Finding a crystal with a set density of states near the Fermi level among films with (001) faces that contain tungsten

Candidates: 13 films with (001) faces that contain tungsten. Wanted: a density of states near the Fermi level of 0.79 states/eV per atom, allowing 0.01 states/eV per atom. Each is calculated in turn with PBE in Quantum ESPRESSO 7.5. From previous calculations, the mean nearest-neighbour distance of each candidate is as follows.

```
candidate      crystal structure                     film  mean nearest-neighbour distance (Å)
PtW(001)                    Pmma                    5.0 Å                                2.731
W2Mo(001)                   Fmmm                   20.2 Å                                2.714
W2MoSi6(001)                Immm                   19.4 Å                                2.591
GaW4S8(001)                F-43m                   14.7 Å                                2.339
TiWO4(001)                P2_1/c                    7.5 Å                                1.902
FeWMo(001)                     –   13 Å, W at the surface                                2.586
WSi2(001)                 I4/mmm                   11.8 Å                                2.574
HfTaWSi6(001)                  –  13 Å, Hf at the surface                                2.576
WMo2(001)                   Fmmm                   13.4 Å                                2.691
W(001)                       bcc                   15.9 Å                                2.712
Ta2WSi6(001)                   –  13 Å, Ta at the surface                                2.549
WSiGe(001)                  Cmcm                   11.6 Å                                2.572
TaVWSi6(001)                   –   13 Å, V at the surface                                2.521
```

Past results for films with (001) faces that contain tungsten: where the mean nearest-neighbour distance is larger, the density of states near the Fermi level is mostly higher too. Choosing candidates on that basis.

Run 1: W(001), with a density of states near the Fermi level of 0.77 states/eV per atom. Since the last result is too low, tried PtW(001) (a larger mean nearest-neighbour distance, 2.731 Å) and got 0.79 states/eV per atom. This crystal meets the target of 0.79 states/eV per atom. Search ended after two runs.